Which of the films that contain phosphorus comes closest to the wanted electron affinity

Which of 14 films that contain phosphorus has an electron affinity of 4.7 eV, within 0.1 eV? To find out, we calculate the electron affinity for one candidate after another with LDA in VASP 6.6.1. Structure relaxation was done separately with PBEsol before the calculations shown here.

The table below collects the band gap for every candidate, taken from earlier calculations.

```
candidate         crystal structure                    film  band gap (eV)
AlPO4(001)                     P2_1                  13.4 Å            4.5
AlIn2P3(100)                  I-4m2                   4.1 Å            1.7
AlInP2(11-20)                   R3m                   8.0 Å            1.3
Ga3AsP2(100)                  I-4m2                   5.8 Å            0.1
Al5As4P(100)                   Imm2                   6.0 Å            0.2
AlIn2AsP2(11-20)               P3m1                   6.1 Å            0.5
AsP(11-20)                      R3m                   9.1 Å            0.1
Al2AsP(11-20)                   R3m                  15.8 Å            1.0
Al3AsP2(11-20)                 P3m1                   9.8 Å            0.8
TlSbPBr(11-20)                  R3m                   4.0 Å            1.0
AlP(11-20)                 wurtzite                   9.7 Å            1.8
Al4SbAs2P(010)                   Cm                   6.1 Å            0.2
In3As2P(110)                      –  13 Å, P at the surface            0.5
AlGaIn2P4(010)                   Cm                  10.0 Å            1.3
```

For films that contain phosphorus, earlier results suggest that the band gap and the electron affinity mostly move in opposite directions, so those with a larger band gap tend to have a smaller electron affinity. This guides the choice.

A first calculation for AsP(11-20) gives an electron affinity of 5.0 eV.

That is too high, so a crystal with a larger band gap is next: Al3AsP2(11-20), whose band gap is 0.8 eV. It gives 4.9 eV.

A linear estimate based on the last two results points to a band gap of about 2.2 eV. Among the candidates still open, AlP(11-20) (1.8 eV) is nearest, giving 4.2 eV.

Because the result is too low, we choose Al2AsP(11-20) next, whose band gap of 1.0 eV is smaller. Its value is 4.7 eV.

Since the result agrees with the target value, 4.7 eV, within the tolerance, this is the crystal we wanted.